To determine which of 11 crystals of space group C2 has a minimum direct gap of 3.0 eV (tolerance 0.2 eV), successive HSE06@PBE calculations were performed in GPAW, one candidate at a time. The structures were not relaxed in this step but had already been optimised with PBEsol. The mean atomic mass of every candidate is known in advance and is given in the following table.

\begin{tabular}{lr}
\hline
candidate & mean atomic mass (u) \\
\hline
B3SbO6 & 25 \\
Si3PbO8 & 35 \\
Si5Ge6Sn & 58 \\
Si3TeO8 & 28 \\
In2Au2S3O3 & 77 \\
MgZnO2 & 30 \\
In2Au2Se3O3 & 91 \\
KInP2S7 & 40 \\
Si5Ge2C3 & 32 \\
ZnHgSnSe2S2 & 87 \\
AgAsO2 & 54 \\
\hline
\end{tabular}

Earlier data for crystals of space group C2 suggest that the mean atomic mass and the minimum direct gap vary in opposite directions: where the mean atomic mass is higher, the minimum direct gap is mostly smaller. The choice of candidates followed this pattern. For the first candidate, Si3TeO8, the calculation gave 5.3 eV. Since the value was too high, Si5Ge6Sn was calculated next, its mean atomic mass of 58 u being higher. The result was 1.1 eV. Fitting a straight line to the last two results suggests a mean atomic mass of roughly 44 u. KInP2S7, at 40 u, is the closest of the candidates left and gave 3.1 eV. This crystal thus satisfies the target of 3.0 eV and concludes the search.